Calculations with r2SCAN in VASP 6.6.1 are used to search 14 crystals of space group I-4m2 for one whose minimum direct gap comes to 3.891 eV, allowing a deviation of 0.100 eV, with one candidate calculated at a time. The geometries were not relaxed anew here, but taken from an earlier relaxation with PBE.

The table below lists the candidates together with their mean atomic mass, which is already known.

| candidate | mean atomic mass (u) |
|---|---|
| ZrHfTi2O8 | 41.12 |
| AlGa2N3 | 34.74 |
| Zn4PbS5 | 62.90 |
| Sc2AlN3 | 26.49 |
| LuTaO4 | 69.99 |
| Hf2SiSnO8 | 52.65 |
| In5AsP4 | 77.29 |
| ZrHfGe2O8 | 45.25 |
| Zn5TeSe4 | 77.04 |
| ScTaSi2O8 | 34.17 |
| Si4SnC5 | 29.11 |
| Zn5Te2S3 | 67.83 |
| Ti3NiPt2Ge3 | 90.04 |
| GeO2 | 34.88 |

For crystals of space group I-4m2, earlier results indicate that a higher mean atomic mass mostly comes with a smaller minimum direct gap. This relation is used to direct the search.

1. For the first candidate, Ti3NiPt2Ge3, the result is 0.876 eV.
2. Because the value is below the target, ZrHfTi2O8 is tried next, since its mean atomic mass of 41.12 u is lower. It returns 3.884 eV.

This crystal is therefore the one that was sought, and the search ends here.